Runs with PBEsol in VASP 6.6.1 determine at which pressure the density of Nb (bcc) equals 9.130 g/cm³, within 0.010 g/cm³. Only the settings 0, 2, 4 and 6 GPa are available for runs.

Starting at 4 GPa, the calculation gives 9.043 g/cm³. The value so far is too low. Since pressure raises the density, the search moves to 6 GPa, which gives 9.133 g/cm³. The result matches the target of 9.130 g/cm³ within the tolerance, and the search stops after two runs.